Target lattice parameter c for GaCuS2 (I-42d) through adjustment of the share of S replaced by Te

For GaCuS2 (I-42d), we search for the share of S replaced by Te that brings the lattice parameter c to 11.293 Å within 0.080 Å. Each run is an HSE06 calculation in the unnamed code. For this question the available settings are 0, 25, 50, 75 and 100 %. Intermediate values cannot be run.

At 25 %, the first calculation gives 10.888 Å. Since the result is too low and the direction is not yet known, a second run follows at 75 %, giving 11.628 Å. The last two points, joined by a straight line, suggest about 52 %. We take the nearest available setting, 50 %, which gives 11.243 Å. The result lies within the tolerance, which completes the search after three runs.